## Progress on matching a set maximum zone-centre phonon frequency without LO shift among crystals that contain boron

We have been working through 9 crystals that contain boron to find one with a maximum zone-centre phonon frequency without LO shift of 909.0 cm⁻¹, within 20.0 cm⁻¹, by calculating the maximum zone-centre phonon frequency without LO shift of each candidate in turn with GFN1-xTB in tblite. Below, each candidate appears with its mean atomic mass, which was available from the outset.

```
candidate	mean atomic mass (u)
AlGa2BAs4 (P3m1)	59.6
AlB5As2P4 (Cm)	29.6
B3P2N (Cmc2_1)	18.1
AlB5As2P4 (P3m1)	29.6
B6PN5 (P-6m2)	13.8
InB3P4 (P-4m2)	33.9
B4As2PN (Pmm2)	29.8
B3AsP2 (Pmm2)	28.2
B2AsP (P-4m2)	31.9
```

The selection was guided by the trend seen earlier for crystals that contain boron, in which a higher mean atomic mass mostly comes with a lower maximum zone-centre phonon frequency without LO shift.

The first candidate was AlB5As2P4 (Cm), whose maximum zone-centre phonon frequency without LO shift came out as 725.0 cm⁻¹. As that fell short of the target, B3AsP2 followed, a crystal with a lower mean atomic mass (28.2 u), and it gave 763.0 cm⁻¹. That was lower than wanted, so the search continued with B3P2N, which has a lower mean atomic mass at 18.1 u. Its result was 905.7 cm⁻¹. With this result the sought crystal had been found, and no further candidates were examined.